# A search of crystals that contain nitrogen for a specified maximum zone-centre phonon frequency without LO shift

This section identifies a crystal among 10 crystals that contain nitrogen whose maximum zone-centre phonon frequency without LO shift equals 693 cm⁻¹ within 10 cm⁻¹. Each candidate is calculated in turn with SevenNet-l3i5 in SevenNet 0.13.0.

All candidates come with a known mean atomic mass, given in the following table.

```
candidate    structure  mean atomic mass (u)
Ti2CN             R-3m                  30.4
YAl2InN4          P2/m                  39.2
Sc3Hf2N3O4        Immm                  49.8
Zr2Hf2CN2          R3m                  82.8
ZrHf4CN4           R3m                  87.3
Al2In4Sb3N3         Cm                  76.7
TaN          rock salt                  97.5
WMoN2             Pmm2                  77.0
HfTi4N5           R-3m                  44.0
SiGeSnN4            Pm                  39.4
```

The choice of candidates follows a trend seen in earlier results for crystals that contain nitrogen. In these, a higher mean atomic mass usually comes with a lower maximum zone-centre phonon frequency without LO shift.

1. We start with Sc3Hf2N3O4 and obtain a maximum zone-centre phonon frequency without LO shift of 859 cm⁻¹.
2. This is too high, so we turn to a crystal with a higher mean atomic mass: Al2In4Sb3N3, with a mean atomic mass of 76.7 u, gives 690 cm⁻¹.

This crystal fulfils the criterion, which concludes the search.